**Biaxial strain in the (001) plane needed for a chosen maximum zone-centre phonon frequency without LO shift in KMgF3 (cubic perovskite)**

For KMgF3 (cubic perovskite), we look for the biaxial strain in the (001) plane that brings the maximum zone-centre phonon frequency without LO shift to 485 cm⁻¹, to within 2 cm⁻¹, using PBEsol calculations in GPAW. Runs can be done only at 0, +0.8, +1.6 and +2.4 %, and at no other settings.

First up is +2.4 %, giving 510 cm⁻¹.

Run one used an extreme setting, and its value was too high. That leaves settings on one side only, and +0.8 % comes next, giving 485 cm⁻¹.

This result is within tolerance, and the search is done.